# Search among crystals that contain silicon for a crystal with a prescribed minimum direct gap

Among 11 crystals that contain silicon, one with a minimum direct gap of 1.65 eV, within 0.20 eV, was sought. The minimum direct gap was calculated for one candidate at a time with VASP 6.6.1 at the LAK level. The table below gives the volume per atom of each candidate, as obtained in earlier calculations.

| candidate | structure | volume per atom (Å³) |
|---|---|---|
| SiGe7 | P3m1 | 23.702 |
| TiSiC2 | P6_3mc | 11.957 |
| CdMoSiO6 | P312 | 11.516 |
| Si3GeO8 | P2 | 8.117 |
| SiPbP2 | I-42d | 23.946 |
| Si5GeSn2 | Cmm2 | 24.513 |
| Si7C | P-4m2 | 17.632 |
| Si3N4 | P6_3/m | 10.436 |
| Si5Ge3 | Amm2 | 21.677 |
| Si2Ge | Imm2 | 21.437 |
| MgSiO3 | Cmcm | 8.168 |

Earlier results for crystals that contain silicon show that those with a larger volume per atom mostly have a smaller minimum direct gap. This is used to guide the choice of candidates.

For Si5GeSn2, calculated first, the result was 0.67 eV.

A result below the target was obtained, so Si2Ge was selected, having a smaller volume per atom of 21.437 Å³. The calculation gave 1.68 eV.

This crystal meets the tolerance and is recorded as the result of the search, which required two runs.